This section searches for the biaxial strain in the (0001) plane that brings the volume per atom of AlGaIn2O6 (P-6m2) to 11.798 Å³, to within 0.020 Å³, using PBE+D3(BJ) calculations in SIESTA 5.4.2. Calculations can be run only at the settings 0, +1.2, +2.4 and +3.6 %, so the answer has to be taken from among these values.

The first run, at 0 %, gives 11.633 Å³. It is known that stretching a crystal usually gives it more volume. As the value obtained so far is too low, the search moves to +1.2 %, and the result there is 11.788 Å³. This is within the tolerance of the target, so the search ends after two runs.